The question is at which strain along [110] under uniaxial stress the mean nearest-neighbour distance of Ti3Sb (Pm-3n) reaches 2.6405 Å, within 0.0008 Å. Calculations with PET-OMAD-S in UPET answer it. We can run calculations at the following settings only: -3, -2, -1 and 0 %.

At 0 %, the first run gives 2.6518 Å. The last value was too high. It is known that stretching a crystal usually moves its atoms apart. We therefore try -2 %. With this setting the result is 2.6427 Å. The change was in the right direction. It was too small. A run further on, at -3 %, gives 2.6389 Å. Between -3 % and -2 % the result passes the target of 2.6405 Å. Neither of these neighbouring settings lands within the tolerance. There is no further setting between them. The closest is -3 %, giving 2.6389 Å. Linear interpolation places the target at about -2.6 %.